We look for the strain along [010] under uniaxial stress that brings the volume per atom of SbSeI (Pnma) to 31.913 Å³, with a tolerance of 0.010 Å³. The calculations use r2SCAN+D3(BJ) as implemented in VASP. The calculations are limited to a fixed set of settings, namely -1, -0.5, 0, +0.5 and +1 %.

We start at 0 %, which gives 32.061 Å³.

So far the value is too high. Since stretching a crystal usually gives it more volume, the next run moves to the side that this points to, with −1 %, and gives 31.918 Å³. That is within the tolerance, so the search stops here.